The question addressed here is what strain along [100] under uniaxial stress gives ScNbPb2O6 (Amm2) a volume per atom of 13.404 Å³, to within 0.004 Å³. Each step is a calculation with PET-OMAD-S+D3(BJ), carried out in UPET. The available settings are limited to 0, +0.5, +1 and +1.5 %.

At 0 %, the starting point, the result is 13.346 Å³. It is known that stretching a crystal usually gives it more volume. As the value at this point was too low, +0.5 % was chosen next and returned 13.374 Å³.

A straight line through the last two runs reaches the target at about +1.04 %. The nearest available setting is +1 %, which gives 13.403 Å³. This is within the tolerance of the target, so the search ends here.